### ZnHg2Te3 (C2): adjusting biaxial strain in the (001) plane to obtain a required band gap

The band gap of ZnHg2Te3 (C2) is to be brought to 1.829 eV, within 0.005 eV, by adjusting the biaxial strain in the (001) plane. All runs use PBE0@PBE in GPAW. Prior to these calculations, all structures were relaxed using PBE. Calculations are available only at the following settings: -1, 0, +1 and +2 %.

Starting at -1 %, the value obtained is 1.728 eV. An extreme setting was used for the first run, and the resulting value fell short of the target. The remaining settings all lie on one side of it. Of these, +1 % came next and gave 1.804 eV.

On a linear estimate from the last two runs, about +1.7 % is required. The run at +2 %, closest to this, gives 1.832 eV. With this result inside the tolerance, the search stops.

For reference, every run from the preceding account is given below in the sequence in which it was made.

```
strain (%)  band gap (eV)
-1                  1.728
1                   1.804
2                   1.832
```